Among 13 crystals of space group F-43m that contain cobalt, we searched for one with a volume per atom of 29.4 Å³ to within 0.7 Å³. Each candidate was calculated in turn with PBE as implemented in VASP. The candidates and their known mean atomic mass are listed below.

| candidate | mean atomic mass (u) |
|---|---|
| CoNi2Ru | 69.35 |
| Li4CoF7 | 18.31 |
| TiCrCo4 | 55.93 |
| AlCoMo2 | 69.45 |
| Nd4MgCo | 110.03 |
| Co5Ni5B2 | 50.81 |
| AlCoAgIr | 96.50 |
| MnZnCo4S8 | 43.75 |
| Pr4CdCo | 122.50 |
| TiCoPtMo | 99.46 |
| La4ZnCo | 113.33 |
| La4InCo | 121.57 |
| CoRe2Si | 114.86 |

Earlier results for crystals of space group F-43m that contain cobalt show that those with a higher mean atomic mass mostly have a larger volume per atom. This trend guides the choice of candidates.

We started with Nd4MgCo, which gave 28.5 Å³. The value was too low. The next candidate, La4ZnCo, has a higher mean atomic mass of 113.33 u, and it gave 28.0 Å³. La4ZnCo did not follow the rule of thumb, since its result lay further from the target. The mean atomic mass is thus only a partial guide. With the result below the target, we turned to La4InCo, whose mean atomic mass of 121.57 u is higher. It yielded 29.5 Å³. It is therefore the crystal that was looked for. The search required three runs.